**Selection of a crystal with a given maximum zone-centre phonon frequency without LO shift from crystals that contain tellurium**

It is to be determined which of 9 crystals that contain tellurium reaches a maximum zone-centre phonon frequency without LO shift of 161.4 cm⁻¹, with a tolerance of 8.0 cm⁻¹. The calculations are run one candidate at a time in VASP, with PW91. Known values of mean atomic mass for all candidates are given in the following table.

| candidate | mean atomic mass (u) |
|---|---|
| SrLi3GaTe4 (P-43m) | 77 |
| HgCdTe2 (P-4m2) | 142 |
| CdTe (zinc blende) | 120 |
| LiInTe2 (P3m1) | 94 |
| Li3GaPbTe4 (P-43m) | 90 |
| MgCdTeS (P3m1) | 74 |
| ZnCdTe2 (P-4m2) | 108 |
| Na2Te (antifluorite) | 58 |
| Pb3TeSe2 (P-3m1) | 151 |

For crystals that contain tellurium, earlier results indicate that the maximum zone-centre phonon frequency without LO shift is mostly lower when the mean atomic mass is higher. This trend was applied when selecting candidates.

The first candidate is MgCdTeS, for which 333.3 cm⁻¹ is obtained. Too high a value is found, so the search moves to a higher mean atomic mass. For HgCdTe2, with 142 u, 135.6 cm⁻¹ is obtained. Too low a value is found, so the search moves to a lower mean atomic mass. For CdTe, with 120 u, 131.4 cm⁻¹ is obtained. With CdTe, the result moved away from the target instead of toward it. The mean atomic mass is evidently not all that counts, and further candidates are tried. With the result below the target, ZnCdTe2 is calculated next, as its mean atomic mass of 108 u is lower. This yields 160.4 cm⁻¹. This crystal matches the target of 161.4 cm⁻¹ within the tolerance and is taken as the result of the search.